The goal is to find, among 11 crystals that contain hafnium, a crystal with a longitudinal speed of sound of 6.101 km/s. A deviation of 0.100 km/s is accepted. The longitudinal speed of sound of each candidate is computed separately with SevenNet-0 in SevenNet 0.13.0. Earlier calculations provide one mean nearest-neighbour distance per candidate. The table lists these values.

| candidate | structure | mean nearest-neighbour distance (Å) |
|---|---|---|
| Zr3HfN4 | P4/mmm | 2.27 |
| HfSiO4 | I4_1/amd | 1.72 |
| Zr4Hf2B5C | P3m1 | 2.41 |
| YSc3ZrHfO10 | Cm | 2.08 |
| HfFeIr6 | Fm-3m | 2.75 |
| HfTiSiGeO8 | I-4m2 | 1.76 |
| Hf5Cd | P-62m | 3.13 |
| Sr2ZrHfO6 | P4mm | 2.19 |
| HfTa2CN2 | P3m1 | 2.20 |
| Hf2Ti2NbC4N | Imm2 | 2.20 |
| Zr2HfSiO8 | C222 | 1.94 |

Within crystals that contain hafnium, the mean nearest-neighbour distances and longitudinal speeds of sound from earlier results mostly move in opposite directions. A larger mean nearest-neighbour distance thus points to a lower longitudinal speed of sound. This guides which candidate is tried next. The first candidate is HfSiO4. Its longitudinal speed of sound comes out as 7.099 km/s. The result exceeds the target. So we choose YSc3ZrHfO10, whose mean nearest-neighbour distance is larger at 2.08 Å. Its result is 6.870 km/s. The value is above the target. The next candidate needs a larger mean nearest-neighbour distance. Zr3HfN4 has 2.27 Å and gives 6.789 km/s. This is too high. A crystal with a larger mean nearest-neighbour distance is next: Zr4Hf2B5C, with 2.41 Å. It gives 6.074 km/s. This is the crystal that was looked for. No further candidates need to be checked.